Calculations with PBE in VASP 6.6.1 serve to establish the share of As replaced by Sb at which AlInAsP (Pmm2) attains a lattice parameter b of 12.4992 Å, within 0.0300 Å. The available runs are restricted to the settings 0, 33.3, 66.7 and 100 %.

A first calculation at 66.7 % gives 12.9148 Å. The value is too high, but one run alone does not indicate the direction of change, so a second run follows at 0 %, giving 12.4926 Å. This lies within the tolerance, and the search is complete after two runs.